# Adjusting pressure to reach a target lattice parameter c for Co3PdSi4 (R3)

Which pressure gives Co3PdSi4 (R3) a lattice parameter c of 7.844 Å, within 0.008 Å? Each run is a PET-OMat-S calculation in UPET. The available settings are 0, 4, 8, 12 and 16 GPa, and no runs can be made at other values.

First run at 4 GPa: 7.904 Å. Current value: too high. It is known that pressure usually shortens the lattice parameters. This points to 12 GPa as the next setting, and it gives 7.822 Å.

A straight line through the last two runs reaches the target at about 9.9 GPa. Nearest available setting: 8 GPa, giving 7.861 Å. No setting meets the tolerance. The target of 7.844 Å lies between the results for 8 GPa and 12 GPa, two neighbouring settings, but neither is close enough. The closer one is 8 GPa, at 7.861 Å. A straight line between the two results reaches 7.844 Å at about 9.7 GPa.

The table gives every run in the order it was carried out.

```
pressure (GPa),c (Å)
4,7.904
12,7.822
8,7.861
```